**Target Fermi velocity of MnGaNiPt (F-43m): search over pressure**

Sought: the pressure at which MnGaNiPt (F-43m) has a Fermi velocity of 4.682 ×10⁵ m/s, within 0.004 ×10⁵ m/s. Calculated with PBEsol in VASP 6.6.1. Runs are possible only at the following settings: 0, 4, 8 and 12 GPa.

The first run, at 0 GPa, gives 4.703 ×10⁵ m/s. Because the first run, at the end of the range, already came out too high, the search moves to the remaining side and continues with 4 GPa: 4.680 ×10⁵ m/s. This meets the target within the tolerance. The search ends after two runs.